For CoNiPt2 (Cmmm), the Poisson's ratio is to be brought to 0.357, within 0.001, by choosing the share of Pt replaced by Pd. Calculations with EAM in LAMMPS at different settings settle the question. Calculations are available only at 25, 50, 75 and 100 %, so the answer has to be chosen from among these settings.

The search opens with a run at 100 %, which gives 0.354. We started at one end of the available settings, and the value there is too low. Only the settings on the opposite side can help, so the next run uses 50 % and yields 0.369. Since the results at 50 % and 100 % bracket the target, we choose 75 %, which lies between them, and obtain 0.357. The result agrees with 0.357 to within the tolerance, and no further runs are needed.

Each run mentioned above appears once in the table that follows, in the order it was done.

```
share replaced (%)  Poisson's ratio
100                           0.354
50                            0.369
75                            0.357
```